Using MACE-MPA-0 in MACE 0.3.16, we calculate the maximum zone-centre phonon frequency without LO shift of 12 crystals that contain silicon one by one until we find a value within 30.00 cm⁻¹ of 354.32 cm⁻¹. For each candidate we already have the mean nearest-neighbour distance from previous calculations, as listed here:

| candidate | structure | mean nearest-neighbour distance (Å) |
|---|---|---|
| Ta6AlSiC4 | P-6m2 | 2.280 |
| LuSiO | R-3m | 2.246 |
| LiCdAgSiS4 | I-4 | 2.296 |
| Y2HfSiO7 | Cm | 1.864 |
| Si3C2O10 | C2 | 1.490 |
| PdPt2RuSi2Ge2 | Pm | 2.448 |
| TaSi3Ge4 | P-4m2 | 2.423 |
| HgSiO3 | C2/m | 1.847 |
| Ta6SiGe | Pm-3 | 2.602 |
| Si5Ge7 | Cm | 2.412 |
| VPtSi | half-Heusler | 2.506 |
| Ta3NiSi4 | Pm | 2.423 |

For crystals that contain silicon, previous results indicate that the maximum zone-centre phonon frequency without LO shift mostly falls as the mean nearest-neighbour distance rises: a larger mean nearest-neighbour distance tends to mean a lower maximum zone-centre phonon frequency without LO shift. The choice of candidate follows this trend.

The calculation for Si5Ge7, our first candidate, returns 415.61 cm⁻¹.

Too high. We move to a crystal with a larger mean nearest-neighbour distance, namely VPtSi (2.506 Å), which gives 263.88 cm⁻¹.

A straight line through the last two results suggests a mean nearest-neighbour distance near 2.450 Å. PdPt2RuSi2Ge2, at 2.448 Å, is the nearest remaining candidate and yields 348.93 cm⁻¹.

This crystal falls within the tolerance of the target, so the search ends with it.